This brief looks among 11 crystals of space group P31m for one with a minimum optical phonon frequency of 39.3 cm⁻¹, with a tolerance of 4.0 cm⁻¹. Runs use PBEsol in the unnamed code, one candidate at a time.

Earlier calculations give the mean nearest-neighbour distance of each candidate:

```
candidate	mean nearest-neighbour distance (Å)
AlGa2In3P6	2.41
Ga6PN5	1.98
Al2Ga3InAs6	2.46
In5BN6	1.91
Hg6Te3SeS2	2.63
Ta5NbC3	2.17
Cd6Te3SeS2	2.61
Zn6Te3SeS2	2.42
In6As5N	2.43
ScIn5N6	2.13
GaIn5As6	2.56
```

Earlier results for crystals of space group P31m show that those with a larger mean nearest-neighbour distance mostly have a lower minimum optical phonon frequency. I use this to guide the choice. My first run is for Cd6Te3SeS2. The minimum optical phonon frequency is 28.8 cm⁻¹. Too low. I pick Al2Ga3InAs6, with a smaller mean nearest-neighbour distance of 2.46 Å, and get 52.5 cm⁻¹. A straight line through the last two results puts the target at a mean nearest-neighbour distance of about 2.54 Å. Of those left, GaIn5As6 comes nearest (2.56 Å), and it gives 40.1 cm⁻¹. This is the crystal I was looking for, so the search ends here.